We want to know the pressure at which Pd (fcc) has a volume per atom of 15.324 Å³, to within 0.020 Å³. The runs below were done with PBE in CP2K 2026.2. Results can be looked up for the settings 0, 1.5, 3 and 6 GPa, but not for any intermediate setting.

The first run, at 0 GPa, gives 15.470 Å³. The value so far is too high. Since pressure lowers the volume per atom, the next run moves to 3 GPa, which gives 15.207 Å³. A straight line through the last two runs reaches the target at about 1.7 GPa. The nearest setting available is 1.5 GPa, which gives 15.333 Å³. This meets the target within the tolerance. In total the search took three runs.